A crystal is sought among 14 crystals that contain indium whose Young's modulus lies within 8 GPa of 52 GPa. The candidates are calculated in turn with PBEsol, run in the unnamed code.

Earlier calculations have already determined the formation energy of each candidate. These values are listed here.

```
candidate      structure  formation energy (eV/atom)
MnGaInTe4            I-4                     -0.1874
Ga3In2AsN4            P1                     -0.1926
In2Ag2TeSe3         Fmm2                     -0.3170
Y2ScInN4            C2/m                     -1.3581
AlIn3S6               R3                     -0.7086
Zn2InN              R-3m                      0.1731
InIrO4            I4_1md                     -1.0744
ScGa2InO6           Imm2                     -2.2657
GaInO3          P6_3/mmc                     -1.7933
InMoO4              Cmmm                     -1.7731
Al2GaIn3As3P3         Cm                     -0.2808
GaIn3P4               Cm                     -0.2418
AlInO3               R32                     -2.2774
GaInS2            Pmn2_1                     -0.5663
```

For crystals that contain indium, earlier results suggest that a higher formation energy usually comes with a lower Young's modulus, so the choice follows that trend.

For ScGa2InO6, chosen first, the result is 206 GPa.

The result is above the target. The next candidate should have a higher formation energy, and AlIn3S6 (formation energy -0.7086 eV/atom) gives 82 GPa.

From a linear estimate, the target corresponds to a formation energy of roughly -0.3319 eV/atom. We therefore calculate In2Ag2TeSe3, whose formation energy of -0.3170 eV/atom is nearest to this, and obtain 39 GPa.

A linear estimate places the target near a formation energy of -0.4354 eV/atom. The next candidate is GaInS2 (-0.5663 eV/atom), the closest of those remaining, with a result of 61 GPa.

Taken together, the results so far and the rule that guided the search place the wanted crystal at a formation energy between -0.5663 eV/atom and -0.3170 eV/atom. None of the untried candidates falls in that range, so the search ends without a match. The closest result was that of GaInS2, at 61 GPa.